## Which of the sheets that contain chlorine has the wanted ionisation energy

I search 10 sheets that contain chlorine for an ionisation energy of 6.43 eV, allowing 0.05 eV. One candidate at a time, I compute the ionisation energy with r2SCAN+rVV10 in VASP.

The table below shows the mean nearest-neighbour distance for every candidate, taken from earlier calculations.

<table>
<tr><th>candidate</th><th>form</th><th>mean nearest-neighbour distance (Å)</th></tr>
<tr><td>GaTeCl</td><td>single layer</td><td>2.33</td></tr>
<tr><td>Sc2CCl2</td><td>2 layers</td><td>2.44</td></tr>
<tr><td>CrCl3</td><td>single layer</td><td>2.34</td></tr>
<tr><td>CrClO</td><td>2 layers</td><td>2.09</td></tr>
<tr><td>CdCl2</td><td>5 layers</td><td>2.48</td></tr>
<tr><td>ScTeCl</td><td>single layer</td><td>2.45</td></tr>
<tr><td>Bi2BrClO2</td><td>single layer</td><td>2.58</td></tr>
<tr><td>ZrNCl</td><td>2 layers</td><td>2.34</td></tr>
<tr><td>Mg3ICl5</td><td>single layer</td><td>2.54</td></tr>
<tr><td>CoCl2</td><td>single layer</td><td>2.43</td></tr>
</table>

Among sheets that contain chlorine, a larger mean nearest-neighbour distance has mostly gone with a higher ionisation energy in earlier results, and this guides my choice. For CoCl2, my first candidate, I obtain 6.90 eV. The result is above the target. Next I try GaTeCl, whose mean nearest-neighbour distance is smaller (2.33 Å), and obtain 6.80 eV. Too high. I move to a smaller mean nearest-neighbour distance and choose CrClO (2.09 Å), which gives 6.43 eV. With this I have found the crystal for the target of 6.43 eV after three runs.